# Finding a target band gap for WS2 (P6_3/mmc) by varying the number of layers

Here we search for the number of layers that gives WS2 (P6_3/mmc) a band gap of 1.35 eV, with a tolerance of 0.04 eV, by running r2SCAN+rVV10 calculations in VASP. Before these calculations, the crystal structures had been relaxed with a different method, r2SCAN+D3(BJ). Runs are available at 1, 2, 3 and 4 layers and at no other settings.

We start at 1 layer and get 1.97 eV. The value from the first run, made at the end of the range, is too high. The remaining settings all lie on one side, so 3 layers comes next. It yields 1.36 eV. This lies within the tolerance, so we are done.